Screening crystals that contain nitrogen for a target band gap

Goal: a band gap of 3.97 eV, within 0.20 eV, among 12 crystals that contain nitrogen. One candidate per run, calculated with G0W0@PBEsol in VASP. Structure relaxation was done separately, with PBEsol.

Known mean atomic mass for all candidates:

| candidate | structure | mean atomic mass (u) |
|---|---|---|
| Sc2AlInN4 | P4/mmm | 36.0 |
| YSc2AlN4 | Pm | 32.7 |
| Al3BN4 | P-43m | 18.5 |
| GaBN2 | R3m | 27.1 |
| LiMgN | half-Heusler | 15.1 |
| Si2N2O | Cmc2_1 | 20.0 |
| AlN | wurtzite | 20.5 |
| ScInN2 | P4/mmm | 46.9 |
| NaN3 | R-3m | 16.3 |
| ScAlGaN3 | P3m1 | 30.6 |
| Al2GaInN4 | P3m1 | 36.8 |
| MgMoN2 | P6_3/mmc | 37.1 |

Within crystals that contain nitrogen, candidates with a higher mean atomic mass have mostly shown a smaller band gap in earlier results, which directs the selection.

YSc2AlN4 comes first and gives 2.56 eV. Too low. A candidate with a lower mean atomic mass is next, GaBN2 (27.1 u), which gives 4.09 eV. The crystal therefore meets the target 3.97 eV, which completes the search.